**Determination of the share of Ge replaced by Si that gave Ge (diamond) the wanted Poisson's ratio**

The objective was a Poisson's ratio of 0.2297 (tolerance 0.0007) for Ge (diamond), adjusted through the share of Ge replaced by Si. Runs were done in GPAW 26.7.0 with PBEsol. Runs were restricted to 0, 37.5, 50, 87.5 and 100 %.

The first run, at 100 %, gave 0.2316.

The search started from an end setting, where the value was found to be too high. This left settings on one side only. 50 % followed and yielded 0.2194.

By linear estimate from the two latest runs, the target lay near 92 %. The next run used 87.5 % and gave 0.2299.

This satisfied the target value, 0.2297, within the tolerance. The search was stopped after three runs.